Finding the biaxial strain in the (0001) plane that gives Mg2Zn3Hg3S8 (P3m1) a chosen strain normal to the plane

Which biaxial strain in the (0001) plane gives Mg2Zn3Hg3S8 (P3m1) a strain normal to the plane of 1.7 %, within 0.2 %? We find out by calculation with MACE-MPA-0 in MACE. Runs are available only at -2, -1, +1 and +2 %.

The first run, at +2 %, gives -1.5 %. At this point the value is too low. A known fact helps here: a crystal that is stretched in a plane usually gets thinner across it. It points the search toward +1 %. The value for +1 % is -0.8 %.

By a linear estimate, the target lies at about -2.6 %. The nearest setting available is -2 %, which yields 1.6 %. The target was 1.7 %. This result lies within the tolerance, so we stop after three runs.